Which of 15 crystals of space group Cmcm has a mean nearest-neighbour distance of 2.074 Å, within 0.040 Å? I calculated the mean nearest-neighbour distance with optB88-vdW in CP2K 2026.2, one candidate at a time.

I started from the known mean atomic mass of each candidate:

```json
[
  {"candidate": "Ti2TeSeC", "mean atomic mass (u)": 62.86},
  {"candidate": "WO3", "mean atomic mass (u)": 57.96},
  {"candidate": "MgAg2", "mean atomic mass (u)": 80.02},
  {"candidate": "Au2PbSb2", "mean atomic mass (u)": 168.93},
  {"candidate": "NaBF4", "mean atomic mass (u)": 18.30},
  {"candidate": "AgPdSi2", "mean atomic mass (u)": 67.62},
  {"candidate": "NaPdSi2", "mean atomic mass (u)": 46.40},
  {"candidate": "CuBiTeCl2", "mean atomic mass (u)": 94.21},
  {"candidate": "CuBiSCl2", "mean atomic mass (u)": 75.10},
  {"candidate": "MoO3", "mean atomic mass (u)": 35.99},
  {"candidate": "CuBiSeCl2", "mean atomic mass (u)": 84.48},
  {"candidate": "LiPdSi2", "mean atomic mass (u)": 42.38},
  {"candidate": "HgPdSi2", "mean atomic mass (u)": 90.80},
  {"candidate": "TiGe2", "mean atomic mass (u)": 64.38},
  {"candidate": "CsLuCdTe3", "mean atomic mass (u)": 133.85}
]
```

Among crystals of space group Cmcm, earlier results suggest that a higher mean atomic mass mostly goes with a larger mean nearest-neighbour distance. That gave me a way to choose.

I began with MgAg2 and got 2.874 Å. The value is too high, so the next candidate has a lower mean atomic mass: NaBF4, at 18.30 u, giving 1.568 Å. A linear estimate points to a mean atomic mass of roughly 42.21 u. Among the remaining crystals, LiPdSi2 is closest at 42.38 u, and its result is 2.525 Å. A straight line through the last two results puts the target at a mean atomic mass of about 31.03 u. Of the remaining candidates, MoO3 comes nearest (35.99 u), and it gives 1.813 Å. The window I ended up with runs from 35.99 u to 42.38 u. That is where the mean atomic mass of the crystal I wanted ought to fall, given the rule I followed and the numbers from four runs. But none of the candidates I had yet to try has a mean atomic mass inside it. The closest was MoO3, at 1.813 Å.